To find the biaxial strain in the (0001) plane at which InSe (R3m) has a band gap of 0.21 eV (within 0.03 eV), I ran a series of LDA calculations with GPAW 26.7.0 with local orbitals. The geometries used here come from an earlier relaxation with r2SCAN+D3(BJ). The choice is restricted to -3, -2, -1 and 0 %, since those are the only settings at which runs can be made.

At -2 %, the first result is 0.57 eV. The result lies above the target, and a second run at -1 % is needed to see which way the value moves. It comes out at 0.38 eV. A straight line through the last two runs reaches the target at about -0.1 %. The nearest available setting is 0 %, which gives 0.19 eV. The result is within the tolerance, which ends the search after three runs.